Finding the biaxial strain in the (0001) plane at which ScGe2SbTe5 (P3m1) reaches a given minimum direct gap

Using PBE0 in VASP 6.6.1, we search for the biaxial strain in the (0001) plane at which the minimum direct gap of ScGe2SbTe5 (P3m1) lies within 0.01 eV of 1.28 eV. The calculations were done on structures relaxed beforehand with a separate method, rVV10. We are restricted to the settings 0, +1.2, +2.4 and +3.6 %, and no other runs can be performed.

At 0 %, the starting point, the result is 1.30 eV. The value from the first run, made at an extreme setting, is too high. Because no setting lies further out on that side, the search must turn toward the others, and the next run, with +2.4 %, gives 1.25 eV. A linear estimate from the last two points puts the target at roughly +1.0 %, so the next run is at +1.2 %, the nearest setting we can use. It yields 1.28 eV. This falls within the tolerance, and with it the search ends after three runs in all.

For reference, every run from this exercise is collected in the following table in the order it was carried out.

| strain (%) | minimum direct gap (eV) |
|---|---|
| 0 | 1.30 |
| 2.4 | 1.25 |
| 1.2 | 1.28 |